Search over biaxial strain in the (110) plane for a specified band gap of CdSe (zinc blende)

We require the biaxial strain in the (110) plane that brings the band gap of CdSe (zinc blende) to 1.364 eV (tolerance 0.010 eV). Runs were made with VASP 6.6.1 at the HSE06 level. For this study, calculations are possible at 0, +0.8, +1.6 and +2.4 % and at no other setting.

Starting at +2.4 %, the value obtained is 1.284 eV. The first result, taken at the end of the range, falls short of the target. That leaves settings on one side only, and +0.8 % is tried next, giving 1.426 eV.

A straight line through the last two runs reaches the target at about +1.50 %. The nearest available setting is +1.6 %, which gives 1.357 eV. +1.6 % gives 1.357 eV, which satisfies the target. In total, three runs were needed.